The goal is a band gap of 4.55 eV, within 0.20 eV, found among 12 crystals that contain nitrogen. The band gap of each candidate is calculated in turn with B3LYP in VASP 6.6.1. Before the calculations, each structure was relaxed with PBE. The mean atomic mass of each candidate is known in advance and listed here.

| candidate | structure | mean atomic mass (u) |
|---|---|---|
| AlGaN2O8 | C2 | 21 |
| Al2InN3 | Cm | 35 |
| Sn3N4 | I-43d | 59 |
| ZnGeN2 | Pna2_1 | 42 |
| YSc2Al2InN6 | C2 | 36 |
| GaInBN3 | P3m1 | 40 |
| Si2N2O | Cmc2_1 | 20 |
| Ti2N2O | Cmc2_1 | 28 |
| ScAl2N3 | Cmc2_1 | 23 |
| GaBSbN3 | P3m1 | 41 |
| Sc6AlInN8 | Pm | 33 |
| AlGaIn2N4 | P-42m | 48 |

Among crystals that contain nitrogen, a higher mean atomic mass has mostly gone with a smaller band gap in earlier results. That guides the choice here. The first candidate is Al2InN3. Its band gap comes out at 3.24 eV. The result is too low. We move to Ti2N2O, whose mean atomic mass is lower at 28 u, and get 3.47 eV. The last result sits below the target. Next comes AlGaN2O8, with its lower mean atomic mass of 21 u, and it gives 6.48 eV. By a linear estimate, the target needs a mean atomic mass of about 25 u. Among the remaining crystals, ScAl2N3 is closest at 23 u. Its result is 4.68 eV. This is the one. No further candidates are needed.